One at a time, 10 arsenic-doped crystals that contain carbon are examined with PET-OMAD-S in UPET to find a crystal whose substitution energy comes to 0.841 eV, within 0.100 eV.

The following table gives the distance to the site's neighbours for every candidate, taken from earlier calculations.

```
candidate,crystal structure,defect,mean distance to neighbours (Å)
Ge3C,P-3m1,"As-doped, cell of 32 atoms",2.400
TaSi4C5,P3m1,"As-doped, cell of 40 atoms",2.211
Si2Ge3C,P3m1,"As-doped, cell of 24 atoms",2.404
NbSiC2,P6_3mc,"As-doped, cell of 32 atoms",2.422
Si3C,P-4m2,"As-doped, +1.2% biaxial strain in the (001) plane, cell of 32 atoms",2.130
Si3GeC4,P3m1,"As-doped, cell of 32 atoms",2.195
Nb2PC,P6_3/mmc,"As-doped, cell of 32 atoms",2.619
TaSiC2,R3m,"As-doped, cell of 28 atoms",2.371
Al3InC3,P-6m2,"As-doped, cell of 28 atoms",2.389
Ti3SiC2,P6_3/mmc,"As-doped, cell of 48 atoms",2.671
```

Earlier results for arsenic-doped crystals that contain carbon show that those with a larger distance to the site's neighbours mostly have a lower substitution energy, and this guides the choice among the candidates.

The search starts with As-doped Ge3C, which gives 0.207 eV.

Since the value is too low, the next candidate should have a smaller distance to the site's neighbours. As-doped TaSiC2, with 2.371 Å, gives 0.539 eV.

The result falls short of the target, and the search turns to a smaller distance to the site's neighbours. The choice is As-doped TaSi4C5, at 2.211 Å, which yields 2.602 eV.

No crystal emerged from this search. According to the results and the rule that steered it, the crystal in question ought to have a distance to the site's neighbours of between 2.211 Å and 2.371 Å, but none of the candidates still untried lies there. The nearest value, 0.539 eV, belonged to As-doped TaSiC2.